Which of 12 crystals of space group Pmm2 that contain phosphorus has a minimum direct gap of 0.336 eV, within 0.050 eV? The minimum direct gap is calculated with LDA in VASP 6.6.1, one candidate at a time. Each candidate's mean nearest-neighbour distance, as found in earlier calculations, appears in the table below.

| candidate | mean nearest-neighbour distance (Å) |
|---|---|
| AlB3PN3 | 1.537 |
| Ga4AsP3 | 2.346 |
| AlGaIn2As2P2 | 2.430 |
| AlGaAsP | 2.377 |
| In4AsP3 | 2.536 |
| Al3InP4 | 2.373 |
| Al3Ga3As2P4 | 2.366 |
| Ga6Sb2As3P | 2.465 |
| Al2Ga4Sb3P3 | 2.444 |
| Al6Sb2As3P | 2.484 |
| AlTlAsP | 2.450 |
| Al4AsP3 | 2.367 |

Among crystals of space group Pmm2 that contain phosphorus, a larger mean nearest-neighbour distance has mostly gone with a smaller minimum direct gap in earlier results, and the search uses this as a guide.

The search starts with Al3Ga3As2P4, which gives 1.365 eV. Since the value lies above the target, In4AsP3 is chosen next for its larger mean nearest-neighbour distance of 2.536 Å. It yields 0.313 eV. Its result meets the target of 0.336 eV within the tolerance, and the search among the crystals ends.